Exercise: at which biaxial strain in the (0001) plane does the density of SnC (P6_3mc) reach 6.51 g/cm³, within 0.02 g/cm³? Calculations with PBEsol in GPAW answer this. Runs are possible only at 0, +1, +2 and +3 %.

A first run at 0 % yields 6.85 g/cm³. Because stretching a crystal usually lowers its density, a result that is too high calls for +1 % next. It gives 6.73 g/cm³. Drawing a straight line through the last two points puts the target near +2.8 %. We run the nearest setting, +3 %, and get 6.52 g/cm³. This lies within the tolerance, so the search ends after three runs.